My goal was to find, among 11 films with (100) faces, one whose ionisation energy comes to 7.03 eV within 0.10 eV. I ran PBE calculations in CP2K for one candidate at a time. Here is the band gap for each candidate, taken from earlier calculations:

<table>
<tr><th>candidate</th><th>crystal structure</th><th>film</th><th>band gap (eV)</th></tr>
<tr><td>Si3GeSn2(100)</td><td>Imm2</td><td>8.2 Å, H-capped</td><td>0.886</td></tr>
<tr><td>Sc5InN6(100)</td><td>C2/m</td><td>13.7 Å</td><td>0.294</td></tr>
<tr><td>ZrTi3O8(100)</td><td>Cmmm</td><td>9.9 Å</td><td>1.508</td></tr>
<tr><td>GaAlP2(100)</td><td>P-4m2</td><td>5.8 Å</td><td>0.523</td></tr>
<tr><td>ScPO4(100)</td><td>I-4</td><td>11.4 Å</td><td>2.693</td></tr>
<tr><td>LaTaSi2O8(100)</td><td>I-4m2</td><td>10.4 Å</td><td>2.857</td></tr>
<tr><td>SrAgSeF(100)</td><td>P4/nmm</td><td>6.3 Å</td><td>0.532</td></tr>
<tr><td>ZrSiO4(100)</td><td>I-4m2</td><td>5.6 Å</td><td>3.096</td></tr>
<tr><td>BaSrZr2O6(100)</td><td>I-42m</td><td>5.9 Å</td><td>3.593</td></tr>
<tr><td>YNbO4(100)</td><td>P2_1</td><td>5.2 Å</td><td>2.770</td></tr>
<tr><td>In5As2P3(100)</td><td>Imm2</td><td>8.6 Å</td><td>1.066</td></tr>
</table>

Among films with (100) faces, a larger band gap has mostly gone with a higher ionisation energy in earlier results. I let that steer which candidate to try.

1. I began with In5As2P3(100) and found an ionisation energy of 5.05 eV.
2. As the last result was too low, the search moved to a larger band gap and took LaTaSi2O8(100) (2.857 eV), giving 7.00 eV.

So this one fits, and I did not need to look further.